Band gap among crystals of space group P3m1

Among 11 crystals of space group P3m1, which one has a band gap of 0.23 eV, within 0.05 eV? Calculations with LDA (VWN) in FLEUR MaX-R8.1 check one candidate at a time. The crystal structures were relaxed beforehand with a different method, PBEsol.

The table below gives the known mean atomic mass of each candidate.

| candidate | mean atomic mass (u) |
|---|---|
| Ga3InN4 | 48 |
| CaZn2Cd3S6 | 58 |
| Al2GaAsP2 | 43 |
| Hg6SeS5 | 120 |
| Zn6SeS5 | 53 |
| Co2Ni2SiGe | 56 |
| HgSnS2 | 96 |
| Al3As2P | 44 |
| CdHg3TeS3 | 117 |
| Cd6SeS5 | 76 |
| Cd2HgS3 | 87 |

We choose by mean atomic mass. For crystals of space group P3m1, a higher mean atomic mass has mostly gone with a smaller band gap. The first candidate is CaZn2Cd3S6. Its band gap comes out as 1.25 eV. The result is above the target. We pick a crystal with a higher mean atomic mass. This is CdHg3TeS3, at 117 u. It gives 0.00 eV. That is too low. So a crystal with a lower mean atomic mass is next: HgSnS2, with 96 u. It gives 0.22 eV. So this is the crystal we wanted. It meets 0.23 eV.